Finding the strain along [11-20] under uniaxial stress at which InSe (P-6m2) reaches a target minimum direct gap

At which strain along [11-20] under uniaxial stress does the minimum direct gap of InSe (P-6m2) reach 0.73 eV, within 0.01 eV? Calculations with r2SCAN+D3(BJ) in the unnamed plane-wave code should answer this. The available settings are 0, +0.5, +1 and +1.5 %, and no others.

The search begins at 0 %, with a result of 0.83 eV. We started at the end of the range, and the result came out too high. That leaves settings on one side only. Next is +1 %, which gives 0.76 eV.

Drawing a straight line through the last two results gives roughly +1.43 %. The nearest setting we can use is +1.5 %, and it gives 0.72 eV. Close enough to the target of 0.73 eV. The search ends after three runs.

Below is a summary of the runs, in the sequence they were carried out.

\begin{tabular}{lr}
\hline
strain (\%) & minimum direct gap (eV) \\
\hline
0 & 0.83 \\
1 & 0.76 \\
1.5 & 0.72 \\
\hline
\end{tabular}